To find the strain along [111] under uniaxial stress at which Ga4Sb3P (P-43m) has a mean nearest-neighbour distance of 2.5005 Å, within 0.0010 Å, a series of CHGNet 0.3.0 calculations was run in the chgnet package. Runs can be performed at -4.5, -3, -1.5 and 0 %, and at no settings in between.

A first calculation at 0 % returns 2.5086 Å. At this point the result is too high. It is known that stretching a crystal usually moves its atoms apart. This points the search toward −1.5 %, where the value is 2.5001 Å. That value is close enough to the target of 2.5005 Å, and no further runs are needed. Between the runs, the value would equal 2.5005 Å exactly at roughly −1.43 %, by interpolation.